From a set of 10 crystals of three elements, a crystal with a longitudinal speed of sound of 4.59 km/s is sought, with a tolerance of 0.09 km/s. The longitudinal speed of sound is computed for one candidate at a time using PET-OMat-S in UPET.

For all candidates, the mean atomic mass is available in advance. The values are as follows.

| candidate | structure | mean atomic mass (u) |
|---|---|---|
| GaIn3N4 | P-43m | 58.8 |
| NiPtW | Imm2 | 145.9 |
| Fe2CoPt | Pmm2 | 91.4 |
| Pt2SiGe | Pmma | 122.7 |
| GaFe3C | Pm-3m | 49.9 |
| NbAlRu2 | Heusler | 80.5 |
| AlGa5As6 | P3m1 | 68.8 |
| HfCoSi | half-Heusler | 88.5 |
| ScPd7As2 | I4/mmm | 94.0 |
| CoNiTe2 | R-3m | 93.2 |

In earlier results for crystals of three elements, those with a higher mean atomic mass have mostly shown a lower longitudinal speed of sound. The search makes use of this relation when selecting candidates. For NbAlRu2, the first crystal considered, the calculation gives 6.46 km/s. The target has been exceeded, which calls for a higher mean atomic mass. The next candidate is Pt2SiGe, with 122.7 u, and the result is 4.11 km/s. The value lies below the target. The search therefore moves to ScPd7As2, whose mean atomic mass of 94.0 u is lower, and obtains 4.54 km/s. This is the crystal that was sought, and the search concludes here.